# Which biaxial strain in the (0001) plane gives ZrSnSe3S (P3m1) the wanted minimum direct gap

The question here is which biaxial strain in the (0001) plane brings the minimum direct gap of ZrSnSe3S (P3m1) to 0.966 eV, within 0.010 eV. I ran rev-vdW-DF2 in VASP to find it. The available runs cover -2.4, -1.2, 0, +1.2 and +2.4 % and nothing in between.

At −2.4 % the result is 0.685 eV.

My first run used a setting at one end of the available range, and the value came out too low. That left only the settings on one side. I ran −1.2 % next, and it gave 0.775 eV.

From a straight line through the last two runs I expect the target near +1.3 %, so I go to +1.2 %, the closest available. The result is 0.914 eV.

Drawing a straight line through the last two results puts the target at about +2.1 %. At +2.4 %, the nearest setting I can use, the result is 0.967 eV.

This lies close enough to the target of 0.966 eV, and I stopped after four runs.